At which pressure does the density of AlGa3Sb4 (P3m1) reach 5.2 g/cm³, within 0.1 g/cm³? We answer this with SevenNet-0 calculations in SevenNet. The setting can take the values 0, 2, 4 and 6 GPa, and runs at intermediate settings are not possible.

The search begins at 0 GPa, which gives 5.0 g/cm³. So far the result is too low. It is known that pressure raises the density. This points to 4 GPa as the next setting, which yields 5.4 g/cm³. Drawing a straight line through the last two points gives about 2.0 GPa. The nearest setting we can use, 2 GPa, yields 5.2 g/cm³. With this, the target is met and the search is complete.

All runs so far are collected below in the order they were carried out.

| pressure (GPa) | density (g/cm³) |
|---|---|
| 0 | 5.0 |
| 4 | 5.4 |
| 2 | 5.2 |